Suppose we need the density of La3Ni4Si4 (Immm) to be 6.46 g/cm³, within 0.01 g/cm³. Calculations with PBEsol in VASP tell us which biaxial strain in the (001) plane achieves this. Calculations are available only at the following settings: -1, -0.5, 0, +0.5 and +1 %.

A first calculation at +1 % yields 6.36 g/cm³. The value so far is too low. Since stretching a crystal usually lowers its density, the next setting to try is +0.5 %, which gives 6.40 g/cm³. That moved in the right direction without reaching the target. A run further on, at -0.5 %, gives 6.46 g/cm³. Since this agrees with 6.46 g/cm³ within the tolerance, the search is complete after three runs.